**Finding the shear strain between [100] and [001] that gives HfGeO4 (I4_1/a) a chosen minimum direct gap**

The shear strain between [100] and [001] is adjusted until the minimum direct gap of HfGeO4 (I4_1/a) lies within 0.004 eV of 5.018 eV. Each run uses r2SCAN as implemented in VASP 6.6.1. Each calculation must use one of the settings 0, +2.25, +4.5 and +6.75 %. Settings outside this list are not available.

The first run, at +6.75 %, gives 4.984 eV.

The first run was made at an extreme setting. Its result was too low. This left only the settings on one side as candidates. The next choice was +2.25 %, which gave 5.053 eV.

The last two runs suggest, by a linear estimate, a setting of about +4.5 %. The closest available one is +4.5 %. It gives 5.019 eV.

The target was 5.018 eV, and this result lies within the tolerance. The search therefore ends.